Which biaxial strain in the (0001) plane gives Ga4SeS3 (P3m1) a strain normal to the plane of 0.61 %, to a tolerance of 0.07 %? Runs with PET-MAD-S 1.6+D3(BJ) in UPET 0.3.1 settle the question. Runs can be performed only at -1.6, -0.8, +0.8 and +1.6 %.

The initial run is made at +1.6 % and gives -0.82 %.

The value so far is too low. Since a crystal that is stretched in a plane usually gets thinner across it, the next setting is +0.8 %, which gives -0.41 %.

Further along in the same direction, at -0.8 %, the result is 0.42 %.

The change was in the right direction but too small, and -1.6 %, further along, is tried next, giving 0.78 %.

Settings -1.6 % and -0.8 %, which are neighbours, give results either side of 0.61 %, and neither lies within the tolerance, so no setting is found. The closest result is that of -1.6 %, namely 0.78 %. A straight-line estimate puts the target at about -1.22 %.